Among 12 crystals that contain aluminium, one with a Young's modulus of 150.0 GPa (within 9.0 GPa) is sought. Candidates are calculated one after the other with MACE-MPA-0 in MACE.

The following table lists the previously calculated volume per atom of each candidate.

| candidate | volume per atom (Å³) |
|---|---|
| AlCuW (Imma) | 13.6 |
| Sc2AlN3 (P-3m1) | 10.5 |
| CaMgAl4O8 (F-43m) | 10.4 |
| HfAl2PbO6 (P4/mmm) | 10.5 |
| Al2Ga4SbP5 (Cm) | 22.1 |
| Mg2Al2GaInO8 (Pm) | 11.0 |
| Ti4TaAl9Mo2 (Pmmm) | 15.7 |
| Sc2AlGa3P6 (P31m) | 22.8 |
| YScAl2O6 (P4/mmm) | 9.9 |
| YAl2BiO6 (P-3m1) | 12.6 |
| Al2CoCu (P4/mmm) | 12.3 |
| AlGa2SbAs2 (I-4m2) | 25.4 |

The choice was guided by a trend seen in earlier results for crystals that contain aluminium: a larger volume per atom mostly comes with a lower Young's modulus.

The first candidate is YAl2BiO6, for which a Young's modulus of 173.8 GPa is obtained. As the result is above the target, AlCuW was chosen next for its larger volume per atom (13.6 Å³). This gives 246.3 GPa. The result for AlCuW moved away from the target, against the rule of thumb, so volume per atom is evidently not all that matters. The search is continued. As the result is above the target, Al2Ga4SbP5 was chosen next for its larger volume per atom (22.1 Å³). This gives 100.3 GPa. To bring the result up, Ti4TaAl9Mo2 was tried, having a smaller volume per atom of 15.7 Å³. It gives 149.4 GPa. This crystal is thus the one that was sought, found after four runs.